**Screening crystals of space group Fmm2 for a target bulk modulus**

The task is to identify which of 10 crystals of space group Fmm2 has a bulk modulus of 270.18 GPa, within 4.00 GPa. The bulk modulus is calculated with EAM in LAMMPS 22 Jul 2025, one candidate at a time.

The table below lists the volume per atom of the candidates, taken from earlier calculations.

| candidate | volume per atom (Å³) |
|---|---|
| W4Mo3 | 15.81 |
| NiAu2Pd2Pt3 | 14.93 |
| Al3Cu2Pt | 14.72 |
| CoNi12PdPt2 | 11.43 |
| Fe2CoNi2Pt3 | 11.95 |
| Ta2W2Mo | 16.58 |
| Fe4Co6NiPt | 11.38 |
| TaW2Mo2 | 16.12 |
| TaW3Mo | 16.17 |
| Ni3Au2Pd2Pt | 13.99 |

In earlier results for crystals of space group Fmm2, the crystals with a larger volume per atom mostly also have a higher bulk modulus. The search makes use of this.

The first calculation, for Fe2CoNi2Pt3, gives 213.94 GPa. This is too low, so a crystal with a larger volume per atom is taken next. The choice is Ni3Au2Pd2Pt, with a volume per atom of 13.99 Å³, and it gives 165.90 GPa. The result for Ni3Au2Pd2Pt moved away from the target, contrary to the rule of thumb. The volume per atom is evidently not the only factor, and the search continues. As the result falls short of the target, the next candidate should have a larger volume per atom. TaW3Mo, at 16.17 Å³, is chosen and yields 275.70 GPa. A linear estimate from the two latest results gives a volume per atom of approximately 16.06 Å³. Of the candidates not yet calculated, TaW2Mo2 lies nearest at 16.12 Å³, and it yields 267.40 GPa. Accordingly, this is the crystal sought, and the search is concluded.